For Ge3SnSe4 (C2/m), at which biaxial strain in the (001) plane does the density come to 5.700 g/cm³ within 0.008 g/cm³? This is settled by PET-OMat-S calculations in UPET. Worth bearing in mind that runs are limited to -1, -0.5, 0, +0.5 and +1 %.

Starting at 0 %, the result is 5.617 g/cm³. -0.5 % was chosen next because stretching a crystal usually lowers its density and the last value was too low. It comes out at 5.658 g/cm³. A straight line through the last two runs reaches the target at about -1.01 %. The nearest setting available is -1 %, which gives 5.695 g/cm³. This meets the target of 5.700 g/cm³ to within the tolerance, and the search ends.